Which biaxial strain in the (001) plane brings the minimum direct gap of BaSrTe2O6 (Pm) to a set value

We look for the biaxial strain in the (001) plane that brings the minimum direct gap of BaSrTe2O6 (Pm) to 2.389 eV, allowing a deviation of 0.020 eV. The runs are PBE calculations carried out in CP2K 2026.2. The crystal structures had been relaxed beforehand with a different method, LDA. Calculations are available only at 0, +1, +2 and +3 %, so the answer has to be chosen from among these settings.

At 0 %, the first run gives a value of 2.105 eV. We started at one end of the available settings, and the value there is too low. Only the settings on the opposite side can help, so the next run uses +2 % and yields 2.377 eV. This meets the target of 2.389 eV within the tolerance, which ends the search.